Biaxial strain in the (001) plane as a handle on the density of Mg4MnO5 (I4/mmm)

Here's a search for the biaxial strain in the (001) plane at which Mg4MnO5 (I4/mmm) has a density of 4.00 g/cm³ (tolerance 0.01 g/cm³). All runs are PBEsol, done in VASP 6.6.1. Runs are limited to -2, -1, 0, +1 and +2 %, and no other settings are available.

First run: 0 %, giving 4.02 g/cm³. The value so far is too high. Since stretching a crystal usually lowers its density, the next setting to try is +2 %, which gave 3.92 g/cm³.

Between 0 % and +2 % the value crosses the target, so +1 % is next. It comes out at 3.97 g/cm³. So the search ends without a match. The results for 0 % and +1 % bracket 4.00 g/cm³, but both are outside the tolerance. The nearest is 0 % at 4.02 g/cm³, and a linear interpolation suggests the target would be reached at about +0.4 %.